## Exercise: matching a band gap within a set of crystals of space group R32

Suppose a band gap of 2.360 eV is required, within 0.200 eV. Which of 16 crystals of space group R32 provides it? We calculate candidates one at a time, using GPAW with WC. Before these calculations, all structures were relaxed with a different method, PBEsol.

The candidates, with their known mean atomic mass, are:

| candidate | mean atomic mass (u) |
|---|---|
| Zr3Ta2Al | 110.4 |
| W3PN2 | 101.8 |
| CdSnO3 | 55.8 |
| CaZrAl2O6 | 28.1 |
| LaAlFe2O6 | 37.4 |
| YScO3 | 36.4 |
| YInO3 | 50.3 |
| Al3GaO6 | 24.7 |
| AlInO3 | 38.0 |
| ScInO3 | 41.6 |
| LaYAl2O6 | 37.8 |
| GaInO3 | 46.5 |
| LuYO3 | 62.4 |
| Zr3Hf2Al | 109.6 |
| YAlO3 | 32.8 |
| CdPbO3 | 73.5 |

Among crystals of space group R32, earlier results show that the band gap is mostly smaller where the mean atomic mass is higher. This rule guides the search.

We begin with CdSnO3 and obtain 0.449 eV.

To bring the value up, the next candidate has a lower mean atomic mass: CaZrAl2O6 (28.1 u). It returns 3.711 eV.

Next, a linear estimate gives a mean atomic mass of about 39.6 u, and AlInO3, with 38.0 u, is the closest candidate left. It gives 2.480 eV.

With this crystal the search ends after three runs.